**Adjusting the biaxial strain in the (110) plane to set the lattice thermal conductivity at 300 K of BN (zinc blende)**

Calculations with PBEsol in GPAW were made to find at which biaxial strain in the (110) plane the lattice thermal conductivity at 300 K of BN (zinc blende) would come to 1050.20 W/(m K), with a tolerance of 10.00 W/(m K). Calculations could be performed at -3, -2, -1 and 0 %, and at these settings alone.

Starting at 0 %, the calculation gave 888.37 W/(m K).

A value that was too low came from the first run, which had used the outermost setting. This left settings on a single side, and the run with -2 % that came next gave 1051.60 W/(m K). Since the value was within the tolerance, the search concluded, having required two runs in all.